At which biaxial strain in the (001) plane does the in-plane stress of W (bcc) reach -18.671 GPa, within 2.000 GPa? This is answered with r2SCAN calculations in the unnamed plane-wave code. The calculations are limited to -3, -1.5, +1.5 and +3 %, and no other settings are possible.

At -1.5 % the result is -9.148 GPa. Current value: too high. Because more stretching needs more tensile stress, the search moves toward -3 %. Result: -19.978 GPa. The result falls within the tolerance. No further runs are needed.